# On the pressure at which GaAs (zinc blende) attains a prescribed band gap

The question is at which pressure the band gap of GaAs (zinc blende) reaches 0.582 eV, to within 0.010 eV. Calculations with GPAW 26.7.0 at the PBEsol level are used to answer it. Calculations are, however, available only at 0, 1, 2 and 3 GPa, so the answer must be drawn from these settings alone.

A first calculation at 0 GPa produces 0.379 eV.

2 GPa is taken next, because the first run, made at the outermost setting, returned a value that was too low and so left only one direction open. The value at 2 GPa is 0.578 eV. This falls within the tolerance, and the search concludes after two runs.